Calculations with GFN1-xTB in tblite tell us at which pressure the density of NbWMo2S8 (P-6m2) equals 5.90 g/cm³ within 0.01 g/cm³. Only the settings 0, 0.5, 1 and 1.5 GPa are available for a run, and the search stays within them.

Starting at 0 GPa, we find 5.85 g/cm³. At this point the value is too low. The next run uses 0.5 GPa, because pressure raises the density, and it gives 5.90 g/cm³. With this value inside the tolerance, no further run is needed.